Search among films with (11-20) faces that contain antimony for a set electron affinity

This entry records a search among 8 films with (11-20) faces that contain antimony for one with an electron affinity of 4.40 eV, within 0.03 eV. Candidates are calculated one after another with LDA, using SIESTA 5.4.2.

The band gap of each candidate, known from earlier calculations, is listed below.

\begin{tabular}{lrrr}
\hline
candidate & crystal structure & film & band gap (eV) \\
\hline
GaInSb2(11-20) & P3m1 & 11.1 Å & 0.837 \\
InSb(11-20) & wurtzite & 9.2 Å & 1.068 \\
AlInSbN(11-20) & R3m & 3.8 Å & 1.613 \\
CaZn2Sb2(11-20) & P-3m1 & 8.8 Å & 0.794 \\
Al2Ga4Sb3As3(11-20) & – & 8 Å, Sb at the surface & 0.558 \\
GaInSbAs(11-20) & R3m & 4.3 Å & 1.419 \\
VGe2Sb(11-20) & R3m & 3.6 Å & 0.288 \\
In2SbP(11-20) & P3m1 & 4.3 Å & 1.566 \\
\hline
\end{tabular}

Candidates are picked using a trend seen in earlier results for films with (11-20) faces that contain antimony, where a larger band gap mostly goes with a smaller electron affinity. First, CaZn2Sb2(11-20) is calculated: 3.25 eV. Since this lies below the target, the next candidate is VGe2Sb(11-20), with a smaller band gap of 0.288 eV. It gives 4.58 eV. The result exceeds the target, so a crystal with a larger band gap is needed. Al2Ga4Sb3As3(11-20), with 0.558 eV, gives 4.07 eV. The search ended without a match. Going by the results so far and the rule that guided the search, the wanted crystal should have a band gap between 0.288 eV and 0.558 eV, but none of the untried candidates falls within that range. The closest result was that of VGe2Sb(11-20), at 4.58 eV.